## Finding the share of Se replaced by S at which Cs5AgSe3 (P-62m) reaches a target formation energy

At which share of Se replaced by S does the formation energy of Cs5AgSe3 (P-62m) reach -0.872 eV/atom, within 0.002 eV/atom? We answer this with PBE calculations in GPAW. Only a fixed set of settings can be used. These are 0, 33.3, 66.7 and 100 %.

We start at 33.3 %. The result is -0.858 eV/atom. This is too high. One run does not show which way to go, so we try 100 %. It gives -0.826 eV/atom.

A straight line through the last two runs reaches the target at about 4 %. The nearest available setting is 0 %. It gives -0.873 eV/atom. This is close enough to -0.872 eV/atom. The search ends after three runs.